# Biaxial strain in the (001) plane as a handle on the volume per atom of ZrO2 (P4_2/nmc)

Using PBEsol in SIESTA, we vary the biaxial strain in the (001) plane for ZrO2 (P4_2/nmc) until its volume per atom comes to 10.876 Å³, within 0.020 Å³. We can run the calculations at -2.4, -1.6, -0.8 and 0 %, and at no other settings.

At 0 %, the first result is 11.140 Å³.

So far the result is too high, and stretching a crystal usually gives it more volume. That points to -1.6 % as the next setting. It gives 10.876 Å³. This result is close enough to 10.876 Å³, so we stop here.